### Strain along [11-20] under uniaxial stress needed for a chosen volume per atom in ZrSe2 (CdI2 type)

I want the strain along [11-20] under uniaxial stress at which the volume per atom of ZrSe2 (CdI2 type) reaches 24.23 Å³, within 0.05 Å³. I calculate it with PBE+D3(BJ) in VASP. My choice is limited to -4.5, -3, -1.5 and 0 %.

I start at 0 %. It gives 24.37 Å³. So far the result is too high. I know that stretching a crystal usually gives it more volume. That points to -1.5 %, and there I got 24.11 Å³. There is no setting to report. The target sits between the results for the adjacent settings -1.5 % and 0 %, and neither is close enough. Of the two, -1.5 % is closer (24.11 Å³). On a straight line between them, 24.23 Å³ corresponds to about -0.8 %.